# A search over the biaxial strain in the (010) plane for a chosen band gap of YScAlN3 (Imm2)

The question here is which biaxial strain in the (010) plane brings the band gap of YScAlN3 (Imm2) to 0.622 eV within 0.001 eV, and we address it with RPBE in Quantum ESPRESSO 7.5. The crystal structures used here had been relaxed beforehand with a different method, PBEsol. Runs were possible at -3, -2, -1 and 0 % and at no other settings, which limits the question to these points.

At −2 %, the initial run gives 0.560 eV. That value falls short of the target, but one run alone does not tell which way to move, so we add a run at −1 %, which gives 0.619 eV. Since the last change was in the right direction but too small, we go further to 0 % and obtain 0.622 eV. This lies within the tolerance, so the search ends here.